Which of 8 crystals of two elements has a minimum direct gap of 0.916 eV within 0.100 eV? To answer this, the minimum direct gap was calculated candidate by candidate using vdW-DF-C09 in SIESTA 5.4.2. The structures used in these calculations had previously been relaxed with PBE.

The mean atomic mass of each candidate, known beforehand, is listed below.

```
candidate  structure  mean atomic mass (u)
In2O3           R-3c                    56
SiO2          C222_1                    20
Ga2O3           R-3c                    37
Al2O3           R-3c                    20
SiO2          P6_222                    20
SiC              R3m                    20
SiO2          P3_221                    20
SiO2        I4_1/amd                    20
```

Within crystals of two elements, earlier results link a higher mean atomic mass to a smaller minimum direct gap in most cases. The candidates were chosen on this basis.

1. The calculation for SiO2 (P6_222), taken first, yields 5.724 eV.
2. To lower the result, a candidate with a higher mean atomic mass was selected: In2O3, with 56 u. It gives 0.909 eV.

With this result within the tolerance, the search is complete. It required two runs.